At which biaxial strain in the (010) plane does the in-plane stress of TaCu3As2I2 (Cmm2) reach 0.869 GPa, within 0.100 GPa? Calculations with PBEsol in GPAW answer this. Only the settings -1.5, -0.75, +0.75 and +1.5 % are available for a run, and the search stays within them.

A first run at +0.75 % returns 0.547 GPa. The current result is too low. Since more stretching needs more tensile stress, the next run moves to +1.5 %, which gives 1.054 GPa. The target of 0.869 GPa lies between the results for +0.75 % and +1.5 %, two neighbouring settings, but neither result falls within the tolerance. The closest is +1.5 %, with 1.054 GPa. A straight line between the two results reaches the target at about +1.23 %.